Problem: 10 crystals that contain sulfur are candidates for an electronic permittivity of 5.34, within 0.09. We calculate them one by one with r2SCAN+D3(BJ) in the unnamed plane-wave code. Structures: relaxed with r2SCAN before the calculations reported here.

From earlier calculations, the candidates have the following values of band gap.

| candidate | structure | band gap (eV) |
|---|---|---|
| LaCS | C2/m | 2.01 |
| Zn2BeSe2S | P3m1 | 2.53 |
| Y2CdS4 | spinel | 1.58 |
| Cu2SiS3 | Cmc2_1 | 1.54 |
| Mg2Cd2Te3S | Cm | 1.66 |
| Th4Se3SO4 | I4mm | 1.31 |
| ZnS | R3m | 2.76 |
| LaNbS4 | I4_1/a | 1.58 |
| La4C4S3O | Cm | 2.28 |
| Lu2S3 | R-3c | 2.86 |

For crystals that contain sulfur, earlier results show that those with a larger band gap mostly have a lower electronic permittivity, so the choice follows band gap.

1. The search begins with LaCS, giving 5.87.
2. Since the value is too high, La4C4S3O follows, its band gap being larger at 2.28 eV. It yields 5.33.

The search ends here: this crystal is the one sought, after two runs.